The aim was to find the strain along [010] under uniaxial stress that brings the volume per atom of Ba2ZrTiO6 (P4/mmm) to 13.85 Å³, within 0.01 Å³. The calculations used PET-MAD-S 1.6 in UPET 0.3.1. The accessible settings are restricted to 0, +1, +2 and +3 %.

We started at 0 % and obtained 13.77 Å³.

So far the result is too low. It is known that stretching a crystal usually gives it more volume. The search therefore moves to +1 %. There the value is 13.85 Å³. This meets the tolerance. In total, the search required two runs.